The question is at which thickness of a film with (11-20) faces the ionisation energy of Li2BrCl (P3m1) reaches 7.360 eV, within 0.005 eV. Calculations with PBE in CP2K answer it. Before these calculations, all structures were relaxed with PBEsol. Each run must use one of the settings 4, 8, 12 and 16 Å.

A first calculation at 4 Å yields 7.629 eV. The opening run used the extreme setting at one end. Its value lay above the target. The remaining candidates all lie on one side of it. Of these, 12 Å comes next. It yields 7.373 eV.

The trend is right but incomplete. The run at 16 Å, further along, gives 7.360 eV. This value counts as a match for the target of 7.360 eV. The search ends here.

The runs are summarized below. The rows follow the sequence of calculations.

| thickness (Å) | ionisation energy (eV) |
|---|---|
| 4 | 7.629 |
| 12 | 7.373 |
| 16 | 7.360 |